## Finding the biaxial strain in the (001) plane that gives SiGeN2O (P2_1) a target mean nearest-neighbour distance

At which biaxial strain in the (001) plane does the mean nearest-neighbour distance of SiGeN2O (P2_1) reach 1.699 Å, within 0.001 Å? Calculations with PET-OMat-S in UPET 0.3.1 answer this. Runs are possible only at -2.4, -1.2, 0, +1.2 and +2.4 %.

Starting at 0 %, the result is 1.707 Å. The value is too high, and stretching a crystal usually moves its atoms apart. The next setting is therefore −2.4 %, with a result of 1.699 Å. That is close enough to 1.699 Å, and no further runs are made.